# The volume per atom of crystals of space group P6_3mc that contain carbon and a search for a chosen value

Here we search 16 crystals of space group P6_3mc that contain carbon for one whose volume per atom comes to 13.111 Å³ within 0.300 Å³. Calculations with PBE in VASP are run for one candidate at a time. We do not need to calculate the mean atomic mass, because it is already known for all candidates, and the table lists it.

\begin{tabular}{lr}
\hline
candidate & mean atomic mass (u) \\
\hline
SnC & 65 \\
NbInC2 & 58 \\
SiC3 & 16 \\
VSbC2 & 49 \\
MoSiC2 & 37 \\
ZrSi2C3 & 31 \\
VSiC2 & 26 \\
Ge3C & 57 \\
Ti2VSiC2 & 33 \\
WSiC2 & 59 \\
DyFe3BC2 & 52 \\
TaCrAlC & 68 \\
TiAlWC & 68 \\
RuBC & 41 \\
SrHoNi4C7 & 44 \\
NbCrAlC & 46 \\
\hline
\end{tabular}

Earlier results for crystals of space group P6_3mc that contain carbon show that those with a higher mean atomic mass mostly have a larger volume per atom. We used this to guide our choice of candidates. We start with RuBC. Its volume per atom is 8.665 Å³. This is too low, so we next take a crystal with a higher mean atomic mass: TaCrAlC, whose mean atomic mass is 68 u. It gives 12.891 Å³. This crystal is therefore the one we set out to find, with 13.111 Å³ as the target, and no further candidates needed checking.